This search looks for a crystal among 10 films with (100) faces whose ionisation energy comes to 5.333 eV, to within 0.070 eV. Each is calculated in turn with PBE in VASP.

Band gap of the candidates, from earlier calculations:

| candidate | crystal structure | film | band gap (eV) |
|---|---|---|---|
| MnCdS2(100) | Pmn2_1 | 8.2 Å | 0.813 |
| LaLuO3(100) | Pnma | 9.0 Å | 3.133 |
| ZrHfS4(100) | I-4m2 | 7.6 Å | 0.826 |
| HfTiO4(100) | P-42_1m | 9.5 Å | 2.941 |
| In3Sb2As(100) | Imm2 | 4.6 Å | 1.154 |
| HfWO4(100) | P2_1 | 5.0 Å | 0.323 |
| AlGa4As5(100) | I-4 | 18.2 Å | 0.815 |
| ZrHfO4(100) | I-4m2 | 6.0 Å | 3.642 |
| In2SeS2(100) | C2 | 9.9 Å | 0.931 |
| Na2BiSbO4(100) | C2 | 5.9 Å | 2.093 |

The choice follows a trend seen before in films with (100) faces. A larger band gap there mostly means a higher ionisation energy.

1. Starting point MnCdS2(100), result 4.995 eV.
2. The result is below target, so In3Sb2As(100), with a larger band gap of 1.154 eV, is next. It gives 4.897 eV.
3. In3Sb2As(100) moves away from the target despite its band gap. The rule of thumb is only rough. Result too low. Next candidate Na2BiSbO4(100), band gap 2.093 eV, larger than before. Result 5.351 eV.

This crystal is the one the search was looking for.